We used GPAW 26.7.0 with PBE0@PBE to work out which strain along [100] under uniaxial stress gave Al2SiO5 (P-1) a band gap of 8.621 eV, allowing 0.007 eV either way. The structures we used had already been relaxed with r2SCAN, a different method from the one used here. Only the settings -2.4, -1.6, -0.8 and 0 % are admissible for the calculations.

We opened with a run at 0 %. It returned 8.479 eV. That first run, at the outermost setting, gave a value that was too low. Nothing lay past it, so we went the other way to −1.6 %, and the result was 8.581 eV. Joining the last two results with a straight line pointed to about −2.23 % for the target. The run at −2.4 %, the nearest available setting, gave 8.620 eV. This result was close enough to the target of 8.621 eV, and the search ended after three runs.